## Matching a desired elastic constant C12 within a set of crystals of three elements

The task is to pick, from 8 crystals of three elements, a crystal with an elastic constant C12 of 124.48 GPa within 4.00 GPa. We calculate the elastic constant C12 with rVV10 in Quantum ESPRESSO 7.5, one candidate at a time. The table below lists the volume per atom of each candidate, taken from earlier calculations.

```
candidate,structure,volume per atom (Å³)
SrCaTe2,P4/mmm,35.42
Ti3TaC4,Pm-3m,10.63
Li2CdSi,Heusler,16.25
HfPtSi,half-Heusler,19.40
Sc2Ge2Te5,P-3m1,29.78
SrCaS2,P4/mmm,25.56
Li2CdGe,Heusler,16.88
TaMo3C4,Pm-3m,10.84
```

Earlier results for crystals of three elements show that those with a larger volume per atom mostly have a lower elastic constant C12. This guides the choice of the next candidate.

A first calculation for Li2CdGe yields an elastic constant C12 of 36.06 GPa. The value lies below the target, so the next candidate should have a smaller volume per atom. We choose Ti3TaC4 (10.63 Å³) and obtain 122.61 GPa. This is the crystal we wanted, and the search ended after two runs.